# A crystal with a set minimum direct gap, chosen from crystals that contain gallium

The task is to find, among 14 crystals that contain gallium, a crystal whose minimum direct gap lies within 0.200 eV of 5.051 eV. Candidates are calculated one after the other with LAK in VASP 6.6.1. Structural relaxation had been done earlier, with PBEsol. The following table lists the candidates and their mean atomic masses, which are already known.

```
candidate         mean atomic mass (u)
Ga5SbAs2P2 (R3m)                  68.2
LiHf2GaO6 (Pmm2)                  53.0
YAl4Ga3N8 (Pm)                    32.4
AlGa3AsP3 (R3m)                   50.5
AlGa3P2N2 (Cmm2)                  40.8
GaSb (R-3m)                       95.7
GaInCu2Se4 (I-4)                  78.4
AlGa2In2P5 (Cm)                   55.1
Ba3GaN3 (P6_3/m)                  74.8
Ca2TaGaO6 (I4/m)                  42.7
GaAlN2 (R-3m)                     31.2
Al4GaBN6 (Cm)                     22.7
YScGaN3 (P3m1)                    40.9
GaAlAs2 (Cm)                      61.6
```

Since earlier results for crystals that contain gallium show that those with a higher mean atomic mass mostly have a smaller minimum direct gap, the mean atomic mass of each candidate offered a guide to where its minimum direct gap would lie.

The search starts with LiHf2GaO6, which gives a minimum direct gap of 2.473 eV.

With the value too low, a candidate with a lower mean atomic mass follows. Al4GaBN6, whose mean atomic mass is 22.7 u, gives 4.862 eV.

This crystal is the one that was looked for, and the search ends after two runs.